### WMoO6 (P4/mmm): adjusting pressure to reach a required density

The task is to find the pressure at which WMoO6 (P4/mmm) has a density of 5.815 g/cm³, to within 0.010 g/cm³. Calculations with PBE, run in GPAW, are used for this. For this question, the available settings are 0, 3, 6 and 9 GPa only.

The search starts at 0 GPa. The result there is 5.595 g/cm³. Result so far: too low. Physical basis for the next step: pressure raises the density. Next setting: 6 GPa, giving 5.742 g/cm³. The last two results, joined by a straight line, meet the target at about 9.0 GPa. At 9 GPa, the available setting closest to this, the result is 5.811 g/cm³. The result lies within the tolerance of the target value, and the search stops after three runs.